### The biaxial strain in the (001) plane at which RuMoN2 (Cmc2_1) reaches a target strain normal to the plane

Using PBE in VASP, we look for the biaxial strain in the (001) plane at which the strain normal to the plane of RuMoN2 (Cmc2_1) comes to -1.04 %, with a tolerance of 0.20 %. Our runs are limited to the settings -2, -1, +1 and +2 %.

We begin with a run at +2 %, which gives -2.17 %. So far the result is too low. We know that a crystal that is stretched in a plane usually gets thinner across it. This points to -1 %, which yields 0.84 %. The last two runs suggest, by a straight line, that the target lies at about +0.9 %. We therefore run at +1 %, the closest available choice, and get -1.11 %. This meets the target of -1.04 % within the tolerance, and the search finishes after three runs.